**Search for a specified electron affinity among films that contain magnesium**

The task is to identify which of 13 films that contain magnesium has an electron affinity of 2.19 eV, within 0.09 eV. The electron affinity is calculated for one candidate at a time with LDA in SIESTA 5.4.2. The geometries were taken from an earlier relaxation with PBEsol.

The following table summarises the band gap of the candidates, taken from earlier calculations.

```
candidate          crystal structure                     film  band gap (eV)
MgV2O6(110)                     C2/m                   13.0 Å          2.146
MgAlGaO4(11-20)                  R3m                    6.3 Å          2.545
MgZn2S3(11-20)                  P3m1                    3.9 Å          3.244
MgGaInO4(11-20)                  R3m                    6.7 Å          1.780
Mg2Zn3CdO6(10-10)               P31m                    5.0 Å          1.931
MgGeO3(0001)                     R-3                   18.3 Å          3.731
MgGeN2(100)                   Pna2_1                   11.0 Å          1.376
Mg3ClF5(110)                       –  10 Å, Cl at the surface          2.470
Mg2TeS(11-20)                   P3m1                    8.6 Å          2.571
Mg3BrF5(110)                       –  10 Å, Br at the surface          0.859
Mg2SiSnN4(100)                   I-4                    9.4 Å          0.150
MgCdSe2(11-20)                  P3m1                    4.3 Å          2.685
MgSiN2(110)                        –  10 Å, Mg at the surface          2.704
```

Earlier results for films that contain magnesium show that those with a larger band gap mostly have a smaller electron affinity. This guides the choice of the next candidate.

1. The search begins with MgV2O6(110). Its electron affinity is calculated as 5.51 eV.
2. With the result too high, a candidate with a larger band gap is selected, namely MgZn2S3(11-20) at 3.244 eV. It yields 2.99 eV.
3. The linear estimate based on the last two results corresponds to a band gap of approximately 3.593 eV. The next candidate is therefore MgGeO3(0001), with 3.731 eV, which gives 2.24 eV.

The crystal sought has thus been found after three runs.